We want the transverse strain of NbH2 (fluorite) to be -0.8 %, give or take 0.1 %. The setting we change is the strain along [001] under uniaxial stress. Each run is a PBEsol calculation in SIESTA. The calculations can be done at -2.4, -1.2, +1.2 and +2.4 %. No other settings are available.

The first try is at +1.2 %, and it gives -0.4 %.

With the value too high, we look to what we know: a crystal that is stretched in one direction usually shrinks across it. This points to +2.4 %, which gives -0.8 %.

That falls within the tolerance. We are done after two runs.